We look for the share of S replaced by P that brings the distance to the site's neighbours of Bi2S2O (P4/nmm) to 2.60 Å, within 0.01 Å, using rVV10 calculations in the unnamed code. Only the settings 0, 5, 12.5 and 25 % are available for runs.

At 0 % the first run gives 2.55 Å. With the first run at the edge of the range already too low, the remaining candidates all lie on one side. The next is 12.5 %, with 2.62 Å. The target lies between the results at 0 % and 12.5 %, so the next run is at 5 %. It gives 2.60 Å. This matches the target of 2.60 Å within the tolerance, so the search ends after three runs.